### Finding a wanted minimum direct gap among crystals of space group I-4

The task is to identify, from 12 crystals of space group I-4, a crystal whose minimum direct gap equals 4.75 eV within 0.20 eV. I proceed candidate by candidate, calculating the minimum direct gap with r2SCAN in VASP 6.6.1. The crystal structures used here had previously been relaxed with PBEsol. To guide the search, I use the mean atomic mass, which is known for all candidates and given below.

| candidate | mean atomic mass (u) |
|---|---|
| LiAlGeO4 | 24.36 |
| Zr2HfSnO8 | 50.64 |
| LiH2N | 5.74 |
| AlInCu2S4 | 49.64 |
| BaCaWMoO8 | 48.77 |
| MgZrHfPbO6 | 59.72 |
| Zr2SiGeO8 | 34.26 |
| Ga2HgTe4 | 121.49 |
| Cd5Te4Se | 115.14 |
| BaCdWMoO8 | 54.79 |
| GaNO4 | 24.62 |
| HfSiSn2O8 | 47.67 |

Among crystals of space group I-4, a higher mean atomic mass has mostly gone together with a smaller minimum direct gap in earlier results, and I let this guide my choice.

1. The first candidate is BaCdWMoO8, with a minimum direct gap of 3.19 eV.
2. The result is below the target. Moving to a lower mean atomic mass, I took LiAlGeO4, at 24.36 u, which gives 5.00 eV.
3. A linear estimate from the last two results places the target near a mean atomic mass of 28.56 u. The closest remaining candidate is GaNO4 (24.62 u), which gives 5.61 eV.
4. The result for GaNO4 does not follow the rule of thumb and lies further from the target. The mean atomic mass is therefore not the only factor, and I continue. Since the value exceeds the target, the next candidate should have a higher mean atomic mass. I chose HfSiSn2O8 (47.67 u) and obtained 3.06 eV.
5. On a linear estimate, the target corresponds to a mean atomic mass of about 32.39 u. Among the candidates not yet tried, Zr2SiGeO8 is closest with 34.26 u. Its result is 4.85 eV.

I stop here, since this crystal meets the target of 4.75 eV.